Sought is the pressure at which BaTiO3 (cubic perovskite) has a volume per atom of 12.423 Å³ (within 0.010 Å³). Calculations with PBEsol in GPAW are used for this. The runs are restricted to 0, 1.5, 3 and 4.5 GPa.

The search is started at 1.5 GPa, where 12.526 Å³ results. It is known that pressure lowers the volume per atom. With the current value too high, the search was therefore moved to 3 GPa, which gave 12.427 Å³. The target of 12.423 Å³ is reached within the tolerance. No further settings were tried.